To locate the shear strain ε_xz that brings the energy above the undeformed crystal of WC (P-6m2) to 1.2 meV/atom (tolerance 0.4 meV/atom), we carried out a series of PBEsol calculations with the unnamed code. Calculations are available only at the following settings: +0.29, +0.57, +0.86, +1.14, +1.43, +1.71 and +2 %.

At +1.14 %, the calculation gives 5.3 meV/atom. It is known that the energy rises as the crystal is deformed further. As the value so far was too high, the search moved to +0.86 %, where the result was 3.0 meV/atom. The previous change moved the value toward the target without reaching it. Proceeding further, to +0.57 %, yields 1.3 meV/atom. The result is within the tolerance, so no further runs were required.

For reference, all calculations are collected below in the sequence in which they were carried out.

```
strain (%)  energy above the undeformed crystal (meV/atom)
1.14                                                   5.3
0.86                                                   3.0
0.57                                                   1.3
```